# Finding a target formation energy among crystals that contain aluminium

I looked among 12 crystals that contain aluminium for a formation energy of −0.9040 eV/atom, within 0.0900 eV/atom. The formation energy was calculated for one candidate after another, with MACE-MPA-0 in MACE.

For each candidate, the mean nearest-neighbour distance is already known from earlier calculations. I collect these values in the following table.

| candidate | structure | mean nearest-neighbour distance (Å) |
|---|---|---|
| Al5InSbN5 | P3m1 | 1.99 |
| Al2Ga3As2N3 | R3m | 2.08 |
| Ta3Al5W2 | P4/mmm | 2.78 |
| Li3AlGa2O6 | Cm | 1.81 |
| TiAlGa2O6 | R3 | 1.93 |
| ScAlSb2O6 | R3m | 1.98 |
| AlGa2InSbAs3 | Cm | 2.53 |
| Al4CuRu | R-3m | 2.52 |
| Al3NiCu2 | P-3m1 | 2.52 |
| Al2B3As5 | C2 | 2.18 |
| Al4GaIn3O12 | R3 | 1.94 |
| ScAl2InN4 | P3m1 | 1.98 |

Among crystals that contain aluminium, earlier results show that those with a larger mean nearest-neighbour distance mostly have a higher formation energy. I used this to guide the choice. For the first candidate, Ta3Al5W2, the formation energy is −0.0966 eV/atom. That is too high, so I turned next to a crystal with a smaller mean nearest-neighbour distance: AlGa2InSbAs3, whose mean nearest-neighbour distance is 2.53 Å. It gives −0.2877 eV/atom. Since the result is too high, the next candidate has a smaller mean nearest-neighbour distance. I chose Al2B3As5 (2.18 Å), which gives −0.0032 eV/atom. Here the result for Al2B3As5 went against the rule of thumb, away from the target. Since the mean nearest-neighbour distance does not settle it, the search continues. Since the result is too high, the next candidate has a smaller mean nearest-neighbour distance. I chose TiAlGa2O6 (1.93 Å), which gives −2.4988 eV/atom. A straight line through the last two results puts the target at a mean nearest-neighbour distance of about 2.09 Å. Of the remaining candidates, Al2Ga3As2N3 comes nearest, at 2.08 Å. It gives −0.3684 eV/atom. A straight line through the last two results puts the target at a mean nearest-neighbour distance of about 2.04 Å. Of the remaining candidates, Al5InSbN5 comes closest (1.99 Å), and it gives −0.8844 eV/atom. So this is the crystal that the search was meant to find, reached after six runs.